# Finding the strain along [11-20] under uniaxial stress that gives Ta3Nb3V2N8 (P3m1) the wanted mean nearest-neighbour distance

We looked for the strain along [11-20] under uniaxial stress at which the mean nearest-neighbour distance of Ta3Nb3V2N8 (P3m1) comes to 2.1711 Å, give or take 0.0006 Å. All runs were done with MACE-MPA-0 in MACE 0.3.16. Keep in mind that results exist only at -3, -2, -1 and 0 %.

Starting at 0 %, we get 2.1828 Å.
The value so far is too high. Since stretching a crystal usually moves its atoms apart, the next setting to try is -2 %, which gives 2.1747 Å.
Drawing a straight line through the last two results puts the target near -2.9 %. The nearest setting we can use is -3 %, with a result of 2.1710 Å.
It is within the tolerance, so the search is done after three runs.